This page tracks a search for the pressure that brings the lattice parameter c of GaAlAs2 (P3m1) to 6.5307 Å within 0.0100 Å, with each run done in UPET at the PET-OMat-S+D3(BJ) level. Runs are only possible at the following settings: 0, 2, 4 and 8 GPa.

Starting from 0 GPa, the result is 6.5830 Å.

Our current value is too high. Physics points the way here: pressure usually shortens the lattice parameters. Following that, we moved to 2 GPa and obtained 6.5262 Å.

The result is within the tolerance, which completes the search after two runs.